Search among crystals of space group P-6m2 for a given phonon-limited resistivity at 300 K

Among 14 crystals of space group P-6m2, one with a phonon-limited resistivity at 300 K of 78.03 μΩ cm, within 2.00 μΩ cm, is sought. Each candidate gets its own PBEsol calculation in the unnamed code.

From earlier calculations, Drude plasma energy for each candidate is as follows.

| candidate | Drude plasma energy (eV) |
|---|---|
| In2Ni3Pd | 3.7 |
| AlMoC2 | 5.8 |
| Mo2AsP | 5.3 |
| Cu2SnSb | 7.2 |
| Mo2SbP | 5.0 |
| Nb2WCN2 | 2.6 |
| In2Ni3Ag | 4.1 |
| Ta2NbCN2 | 4.0 |
| ZrMoN2 | 3.4 |
| VRuGe | 5.2 |
| ZrWC2 | 3.5 |
| Nb2VCN2 | 3.7 |
| Mo2SbAs | 4.7 |
| TaNb2CN2 | 4.0 |

Earlier results for crystals of space group P-6m2 show that those with a higher Drude plasma energy mostly have a lower phonon-limited resistivity at 300 K. This guides the choice.

VRuGe is calculated first and gives 42.66 μΩ cm. That is below the target, so the next candidate should have a lower Drude plasma energy: ZrMoN2, whose Drude plasma energy is 3.4 eV. It gives 79.18 μΩ cm. Close enough to 78.03 μΩ cm, so this crystal is the one looked for.